The search covers 13 crystals that contain cadmium, of which one with a transverse speed of sound of 1.566 km/s, to within 0.050 km/s, is required. Each candidate is calculated individually with MACE-MPA-0 in MACE 0.3.16.

For each candidate, the volume per atom has been determined in earlier calculations. These values are collected below.

| candidate | structure | volume per atom (Å³) |
|---|---|---|
| SrCdAg4O4 | C2 | 19.183 |
| Mg2Zn5CdO8 | P1 | 12.839 |
| Zn3CdTe2SeS | Pmm2 | 27.332 |
| Cd4SiGeO8 | I-4 | 14.718 |
| Zn4Cd2Se3S3 | Cm | 23.850 |
| SrHfZnCd3Sb4 | Pm | 26.848 |
| CaZn2CdO4 | P3m1 | 14.939 |
| Nb2Cd3Sb4 | P-43m | 30.088 |
| HfCd2SnO6 | P4/m | 12.864 |
| MgZnCd2Se2S2 | P3m1 | 25.889 |
| MnCd2Re5Ge4 | Cmmm | 18.035 |
| CdPb3S4 | Pm-3m | 25.788 |
| MgCdSeS | P3m1 | 26.700 |

Among crystals that contain cadmium, a larger volume per atom has in earlier results mostly gone together with a lower transverse speed of sound. The search draws on this tendency.

1. The first candidate is Cd4SiGeO8, for which the transverse speed of sound comes out as 1.685 km/s.
2. Being too high, this value points to a crystal with a larger volume per atom. CaZn2CdO4, with 14.939 Å³, is calculated next and gives 2.044 km/s.
3. Against the expected tendency, CaZn2CdO4 lies further from the target than before. The volume per atom evidently does not determine the outcome on its own, and the search proceeds. Since the value exceeds the target, the next candidate should have a larger volume per atom. The choice falls on MnCd2Re5Ge4 (18.035 Å³), which gives 2.206 km/s.
4. For MnCd2Re5Ge4, the value departs from the target rather than approaching it. This shows that the volume per atom is not all that matters, and further candidates are considered. To lower the result, the search moves to a larger volume per atom, selecting MgZnCd2Se2S2 (25.889 Å³). The value obtained is 1.989 km/s.
5. Since the value exceeds the target, the next candidate should have a larger volume per atom. The choice falls on Nb2Cd3Sb4 (30.088 Å³), which gives 1.592 km/s.

With this value, the crystal meets the target of 1.566 km/s and the search is complete after five runs.